The task is to find the biaxial strain in the (0001) plane at which BaTiO3 (R3m) has a band gap of 2.926 eV, to within 0.004 eV. Calculations with r2SCAN, run in GPAW, are used for this. Only the settings 0, +0.5, +1 and +1.5 % can be computed.

A first calculation at 0 % gives 2.843 eV.

An extreme setting was used first, and the value it produced is below the target. Because no setting lies further out, the search proceeds inward to +1 %, which gives 2.902 eV.

A linear estimate gives about +1.41 %. The next run uses the nearest available setting, +1.5 %, and yields 2.928 eV.

The target is reached within the tolerance after three runs, and the search ends here.